Our target is a minimum optical phonon frequency of 94 cm⁻¹ for VW3 (Cmmm), with a tolerance of 1 cm⁻¹. The setting we vary is the biaxial strain in the (010) plane, and each run uses PBEsol in the unnamed code. Runs are limited to 0, +0.8, +1.6 and +2.4 %, and no other setting can be chosen.

The first run, at +1.6 %, gives 90 cm⁻¹. This is below the target, and one run does not show which way to go, so a second run is made at +0.8 %. It gives 94 cm⁻¹. The result is within the tolerance, which ends the search.